Sought is the pressure at which LuNbSiGeO8 (I-4m2) has a minimum optical phonon frequency of 103.2 cm⁻¹ (within 2.0 cm⁻¹). Calculations with PBE in VASP 6.6.1 are used for this. The runs are restricted to 0, 2, 4 and 8 GPa.

A first run at 0 GPa gives 111.3 cm⁻¹. Too high a value was returned by the first run, made at an extreme setting. This left settings on a single side, of which 4 GPa was taken next. It gave 92.3 cm⁻¹. About 1.7 GPa is obtained as a linear estimate from the last two runs. 2 GPa is the nearest setting available, and 102.3 cm⁻¹ is found there. Since the tolerance is satisfied, the search stops at this point, after three runs.

The runs are summarised below in the order in which they were made.

```
pressure (GPa)	min. optical phonon at Γ (cm⁻¹)
0	111.3
4	92.3
2	102.3
```